The number of layers at which the mean nearest-neighbour distance of As (R-3m) comes to 2.46 Å, within 0.01 Å, is sought. Calculations were performed with LDA in CP2K. No settings other than 1, 2, 3 and 4 layers were considered in the calculations.

At 2 layers, the first run yields 2.49 Å. This is too high, and the direction cannot be told from one run, so a second run is made at 3 layers, giving 2.50 Å. The direction of the last step proved wrong, and the setting is changed to 1 layer, on the other side. This gives 2.46 Å. This value lies within the tolerance, so the search was concluded after three runs.